Target ionisation energy: a search among films that contain antimony

Goal: find among 12 films that contain antimony one with an ionisation energy of 4.915 eV within 0.020 eV. Candidates are calculated one after another using PBEsol in the unnamed code.

The following table gives the mean nearest-neighbour distance of each candidate. All values come from earlier calculations.

```
candidate,crystal structure,film,mean nearest-neighbour distance (Å)
Al3Ga2Sb5(100),C2,9.7 Å,2.682
AlGaInSb3(100),Imm2,4.4 Å,2.648
AlIn2SbP2(010),Imm2,10.6 Å,2.517
In6SbAs2P3(10-10),P31m,19.2 Å,2.574
Ga2BSbAs2(11-20),P3m1,7.8 Å,2.265
InSb(001),Pa-3,7.9 Å,2.793
AlGa4SbAs4(010),Cm,8.2 Å,2.457
AlGaInSb2P(110),C222_1,17.2 Å,2.557
Ga3SbAsP(11-20),P3m1,4.1 Å,2.388
Ga5SbAs4(010),Cm,6.1 Å,2.463
AlGa2InSb4(11-20),R3m,8.8 Å,2.665
Ga2SbAs(11-20),R3m,10.4 Å,2.491
```

Known trend for films that contain antimony: as mean nearest-neighbour distance rises, ionisation energy mostly falls. The choice of candidates follows this. AlIn2SbP2(010) is calculated first. It gives 4.649 eV. That is too low. Next comes a crystal with a smaller mean nearest-neighbour distance: Ga3SbAsP(11-20), at 2.388 Å. It gives 5.203 eV. A straight line through the last two results puts the target at a mean nearest-neighbour distance of about 2.455 Å. AlGa4SbAs4(010) comes nearest among those left, at 2.457 Å. It gives 4.943 eV. Linear estimate from the last two results: mean nearest-neighbour distance of about 2.464 Å. Nearest remaining candidate: Ga5SbAs4(010), 2.463 Å. Result: 4.913 eV. This crystal fits. The search is complete after four runs.